### Finding the biaxial strain in the (0001) plane that gives ScAl2GaO6 (R3) a chosen band gap

Runs with PBEsol in VASP 6.6.1 are used to find the biaxial strain in the (0001) plane that brings the band gap of ScAl2GaO6 (R3) to 4.874 eV, within 0.030 eV. Calculations are available only at -2.25, -1.5, -0.75 and 0 %.

The first run, at 0 %, gives 4.659 eV. Too low at the end of the range: the first run leaves only one side to search. Running −1.5 % next gives 4.921 eV. Since the results at −1.5 % and 0 % bracket the target, −0.75 % is tried next and gives 4.793 eV. The search ends without a match. Settings −1.5 % and −0.75 % are neighbours whose results enclose 4.874 eV, yet both miss the tolerance. The best available is −1.5 % (4.921 eV), and interpolating between the two gives about −1.22 %.